### Search for the strain along [100] under uniaxial stress that sets the uniaxial stress of PdRuSiGe (P2_1)

The aim is to find the strain along [100] under uniaxial stress at which PdRuSiGe (P2_1) has a uniaxial stress of 1.2 GPa, within 0.3 GPa. The uniaxial stress is calculated with PBEsol in CP2K. Calculations are available only at -1.5, -0.75, +0.75 and +1.5 %.

At +1.5 %, the first run yields 2.4 GPa. It is known that more stretching needs more tensile stress. With the value so far too high, the search moves to -0.75 %, which yields -1.3 GPa.

A linear estimate from the last two runs places the target near +0.77 %. The closest setting that can be run is +0.75 %, and it gives 1.2 GPa. With this result inside the tolerance, the search is complete after three runs.

The following table collects every run described above, ordered as they were carried out.

```
strain (%),uniaxial stress (GPa)
1.5,2.4
-0.75,-1.3
0.75,1.2
```